I wanted to find the biaxial strain in the (001) plane at which Rh (fcc) has an in-plane stress of 3.001 GPa (tolerance 0.600 GPa), so I ran VASP with PBE at several settings. Of all the settings, only -1.5, -0.75, +0.75 and +1.5 % are open to me for runs.

The first calculation was at −1.5 %. It came out at −6.860 GPa. The value so far was too low. Since more stretching needs more tensile stress, I knew which side to go to, and the next run at −0.75 % gave −3.312 GPa. Following a straight line through the last two results, I expected the target near +0.58 %. So I tried +0.75 %, the nearest setting, and got 3.079 GPa. Close enough to the target, so I stopped here.